### The biaxial strain in the (0001) plane that gives GaFeSb2O6 (R3) a chosen volume per atom

The search varies the biaxial strain in the (0001) plane until the volume per atom of GaFeSb2O6 (R3) matches 12.04 Å³ within 0.03 Å³, using PBEsol in VASP. Only the settings -3, -2, -1 and 0 % are available for this search.

A first run at -1 % returns 12.24 Å³.

The value so far is too high. Since stretching a crystal usually gives it more volume, the search moves to -3 %, which gives 11.87 Å³.

By a linear estimate from the last two runs, the target lies at about -2.1 %. At the nearest setting, -2 %, the result is 12.04 Å³.

The value falls within the tolerance of the target, which ends the search.